### Which of the crystals of two elements has the minimum optical phonon frequency we want?

Calculations with r2SCAN in the unnamed code are made one candidate at a time, to find which of 10 crystals of two elements has a minimum optical phonon frequency of 127.11 cm⁻¹, within 7.00 cm⁻¹.

As a starting point, here is the volume per atom of each candidate from earlier calculations.

\begin{tabular}{lrr}
\hline
candidate & structure & volume per atom (Å³) \\
\hline
MgF2 & fluorite & 9.941 \\
VS & NiAs type & 13.239 \\
TiZn3 & Cu3Au type & 14.582 \\
InP & Pa-3 & 23.578 \\
Nb2C & CdI2 type & 14.121 \\
BaAl2 & P4/nmm & 29.473 \\
Re2W3 & R-3m & 15.464 \\
Hf3Sn & Fm-3m & 21.333 \\
Be2Ge & antifluorite & 12.812 \\
PtRh2 & Immm & 14.237 \\
\hline
\end{tabular}

For crystals of two elements, earlier calculations suggest that the minimum optical phonon frequency is mostly lower when the volume per atom is larger. The choice of candidates follows that trend.

A calculation for Hf3Sn opens the search and yields 91.73 cm⁻¹.

Below the target, then. Next in line is Re2W3, chosen for its smaller volume per atom of 15.464 Å³, and it gives 122.65 cm⁻¹.

Done: Re2W3 gives 122.65 cm⁻¹, which meets the target after two runs.